Among 11 crystals of space group Cmmm, we calculate the maximum zone-centre phonon frequency without LO shift of one candidate at a time with PBE in CP2K 2026.2, looking for one within 20 cm⁻¹ of 220 cm⁻¹. The mean nearest-neighbour distance of every candidate is known from previous calculations. Here they are:

```
candidate,mean nearest-neighbour distance (Å)
TaAsS4,2.453
ZrHf,3.102
Nb2Se5,2.520
ScTaO4,1.999
ZrTeO4,2.143
BaTi3Pb2O9,2.158
HfSiO4,1.861
VSi,2.485
Ge4SeS3,2.734
La2Al3BiO9,2.063
GeSnS4,2.472
```

The choice is guided by a pattern seen earlier in crystals of space group Cmmm. Those whose mean nearest-neighbour distance is larger mostly have a lower maximum zone-centre phonon frequency without LO shift.

1. ZrHf goes first, and its maximum zone-centre phonon frequency without LO shift comes out at 88 cm⁻¹.
2. The value lies below the target. A crystal with a smaller mean nearest-neighbour distance should help, so Ge4SeS3 (2.734 Å) is next, giving 220 cm⁻¹.

That matches the target of 220 cm⁻¹, so this crystal is the one the search was after.